### Finding a crystal with a chosen minimum direct gap among crystals of space group Imm2

Search over 12 crystals of space group Imm2 for a minimum direct gap of 0.90 eV, within 0.10 eV. One PBEsol calculation per candidate, run in ABINIT 10.8.3. Each candidate's formation energy is already known from earlier calculations, as listed below.

| candidate | formation energy (eV/atom) |
|---|---|
| Al2InP2N | -0.53 |
| HfTiPb2O6 | -2.49 |
| YScInN3 | -1.24 |
| In2BP3 | -0.07 |
| BaSrZr2O6 | -3.37 |
| Al2BP3 | -0.37 |
| Si5Sn | 0.07 |
| YScAlN3 | -1.59 |
| ZrTiSnPbO6 | -2.43 |
| In2BAsP2 | -0.06 |
| YScGaN3 | -1.28 |
| BaSrHf2O6 | -3.45 |

In earlier results for crystals of space group Imm2, formation energy and minimum direct gap mostly move in opposite directions: a higher formation energy goes with a smaller minimum direct gap. The next candidate is chosen on that basis.

In2BAsP2 is calculated first and gives 0.60 eV. Too low. Al2BP3, whose formation energy is -0.37 eV/atom, is lower in formation energy and gives 0.96 eV. This crystal matches the target within the tolerance, which ends the search after two runs.